The aim is to find the thickness of a film with (110) faces at which the band gap of AlN (rock salt) reaches 1.050 eV, within 0.060 eV, using PBEsol calculations in GPAW 26.7.0. At present, the calculations can be carried out at 4.3, 10, 15.7 and 21.5 Å only.

At 21.5 Å, the first result is 1.230 eV. Starting from an end setting gave a result that is too high. The search therefore proceeds in the one direction left open, to 10 Å, where the result is 1.066 eV. The search is complete after two runs, since the value meets the tolerance.